Goal: a formation energy of -0.86 eV/atom, within 0.03 eV/atom, among 12 crystals that contain platinum. Method: PET-OMAD-S in UPET, applied to one candidate after another.

The mean atomic mass is available for all candidates:

<table>
<tr><th>candidate</th><th>structure</th><th>mean atomic mass (u)</th></tr>
<tr><td>Nb6AuPt</td><td>Pm-3</td><td>118.69</td></tr>
<tr><td>PtIrSi2</td><td>Pmc2_1</td><td>110.87</td></tr>
<tr><td>PdPtSiGe</td><td>Pmn2_1</td><td>100.55</td></tr>
<tr><td>Na2PtS2</td><td>Immm</td><td>61.04</td></tr>
<tr><td>Pt6RhIr</td><td>P-6m2</td><td>183.20</td></tr>
<tr><td>Zr2PdPtSi4</td><td>Pm</td><td>74.54</td></tr>
<tr><td>Zn3Pt3Sn2</td><td>R3m</td><td>127.35</td></tr>
<tr><td>Al4CuPt</td><td>I422</td><td>61.09</td></tr>
<tr><td>TiPt3</td><td>Cu3Au type</td><td>158.28</td></tr>
<tr><td>Zn3Ga2Pt3</td><td>Pmm2</td><td>115.10</td></tr>
<tr><td>PtPb4</td><td>Ccce</td><td>204.78</td></tr>
<tr><td>Pt4As7N</td><td>R3</td><td>109.90</td></tr>
</table>

Earlier results for crystals that contain platinum show a trend. Those with a higher mean atomic mass mostly have a higher formation energy. We use this to guide the choice.

Starting with Al4CuPt, we obtain -0.45 eV/atom. Above the target, so we move to a lower mean atomic mass. Na2PtS2 (61.04 u) yields -0.87 eV/atom. This crystal is the one sought. The search took two runs.